For SrGaSiH (P3m1), the density should reach 4.181 g/cm³, within 0.009 g/cm³. The biaxial strain in the (0001) plane needed is found with PBEsol in Quantum ESPRESSO 7.5. The choice is limited to 0, +1.2, +2.4 and +3.6 %, since runs are possible only there.

At 0 %, the first run gives 4.290 g/cm³. The value so far is too high. Since stretching a crystal usually lowers its density, the next setting is +2.4 %, which gives 4.176 g/cm³. This is within the tolerance, so the search ends after two runs.